Finding the biaxial strain in the (001) plane that gives Ca2LaPC (P4mm) a wanted volume per atom

For Ca2LaPC (P4mm), we look for the biaxial strain in the (001) plane that brings the volume per atom to 24.77 Å³, within 0.02 Å³. Each setting is calculated with PBEsol, using GPAW 26.7.0. Possible runs are restricted to the settings -1.5, -0.75, 0, +0.75 and +1.5 %.

We start at -0.75 % and obtain 24.46 Å³.

The value so far is too low. Since stretching a crystal usually gives it more volume, the next setting should lie on the side that corrects this, so the next run uses +0.75 %. It gives 24.70 Å³.

A linear estimate through the two latest runs points to about +1.19 %. Taking the nearest setting, +1.5 %, we obtain 24.77 Å³.

Since this lies within the tolerance, the setting is accepted and the search ends.